At what strain along [010] under uniaxial stress does the band gap of CaMgSi2O6 (C2/c) reach 4.909 eV, to within 0.005 eV? This question is addressed here by calculations with PBE in VASP. The set of settings at which calculations were possible is limited to -1.5, -0.75, 0, +0.75 and +1.5 %.

The search begins at 0 %, where the value obtained is 4.960 eV. This value is too high. Since a single run does not indicate in which direction to proceed, a second calculation is made at -0.75 %, which yields 4.983 eV. On a linear estimate from the last two points, the target should be reached at roughly +1.66 %. At +1.5 %, the nearest setting available, the calculation gives 4.907 eV. This meets the target: at +1.5 %, the value is 4.907 eV.